For HfAl3 (I4/mmm), we want to find the biaxial strain in the (100) plane at which the volume per atom comes to 17.20 Å³, within 0.03 Å³. We answer this with calculations using r2SCAN in VASP 6.6.1. To answer this, we work with a short list of settings: 0, +0.75, +1.5 and +2.25 %. No other settings can be used for the runs.

Our first calculation is at 0 %, and the result is 16.82 Å³.

The value so far is too low. We know that stretching a crystal usually gives it more volume, so the next setting should lie on the side this points to. We try +0.75 %, which gives 17.01 Å³.

If we draw a straight line through the last two results, it meets the target at roughly +1.50 %. We take the closest available setting, +1.5 %, and get 17.20 Å³.

Because this is within the tolerance, the search is finished after three runs.